# Finding the strain along [11-20] under uniaxial stress that gives HgS (P6_3mc) a target mean nearest-neighbour distance

The task is to find the strain along [11-20] under uniaxial stress at which HgS (P6_3mc) has a mean nearest-neighbour distance of 2.5437 Å, to within 0.0005 Å. The calculations use PBEsol in Quantum ESPRESSO. We can only run the calculation at the following settings: -2, -1, 0, +1 and +2 %.

Our first calculation is at 0 %. It gives 2.5478 Å. At this point the value is too high. Recall that stretching a crystal usually moves its atoms apart. Following this, we move to -1 %, which gives 2.5435 Å. This matches the target of 2.5437 Å within the tolerance, so the search stops after two runs. To hit 2.5437 Å exactly, interpolation between the runs suggests about -0.95 %.